For Si3GeO8 (C2/m), the share of Si replaced by Hf is sought at which a mean nearest-neighbour distance of 1.800 Å is obtained, with a tolerance of 0.007 Å. All runs were carried out with PBEsol in VASP. Runs are possible at 0, 33.3, 66.7 and 100 % only, and no other settings were considered.

The search is started at 33.3 %, which yields 1.814 Å.

With the value too high and the direction of change not yet known, a second setting, 66.7 %, is tried. This gives 1.859 Å.

The direction of the last step proved wrong. A calculation at 0 %, on the other side, gives 1.780 Å.

The target of 1.800 Å lies between the results for 0 % and 33.3 %, which are neighbouring settings, but neither result is within the tolerance. The closest is 33.3 %, with 1.814 Å. Linear interpolation between the two results reaches the target at about 20 %.